### Finding the share of As replaced by Sb that gives MgGeAs2 (I-42d) a wanted mean nearest-neighbour distance

We want the mean nearest-neighbour distance of MgGeAs2 (I-42d) to be 2.48 Å, within 0.01 Å, and vary the share of As replaced by Sb to get there. The calculations use PBEsol in VASP. Only the following settings can be run: 0, 25, 50, 75 and 100 %.

We start at 75 % and obtain 2.57 Å. That is higher than wanted, but from one run the direction is unclear. A run at 25 % gives 2.51 Å. Drawing a straight line through the last two points puts the target near 0 %. We run at 0 %, the closest setting, and get 2.48 Å. Since this lies within the tolerance, the setting is accepted and the search ends.